### A search over the pressure for a given density of Ti2MoN3 (P-3m1)

We wanted to find the pressure at which the density of Ti2MoN3 (P-3m1) came to 6.888 g/cm³, within 0.020 g/cm³, and answered this with SCAN calculations in VASP. Calculations were limited to the settings 0, 5, 10 and 20 GPa.

At 20 GPa, the first calculation gave 7.071 g/cm³. The result so far was too high. Since pressure raises the density, the next run used 5 GPa, which gave 6.799 g/cm³. A straight line through the last two runs reached the target at about 9.9 GPa. The nearest available setting was 10 GPa, which gave 6.899 g/cm³. With 6.899 g/cm³ at 10 GPa, the target of 6.888 g/cm³ was met after three runs.